This section follows a search for the biaxial strain in the (111) plane at which the strain normal to the plane of Ga4PN3 (P-43m) equals −1.079 % within 0.100 %, using PET-OMAD-S in UPET 0.3.1. Runs exist for -2, -1, +1 and +2 % and for no other settings, so the question has to be answered on this grid.

We start at −2 % and obtain 1.087 %. As a crystal that is stretched in a plane usually gets thinner across it, and the present value is too high, the search moves towards −1 %. With this setting we obtain 0.533 %. From a straight line through the two latest points, the target should lie near +1.9 %. The closest setting available, +2 %, yields −1.032 %. With this value inside the tolerance, the search is complete after three runs.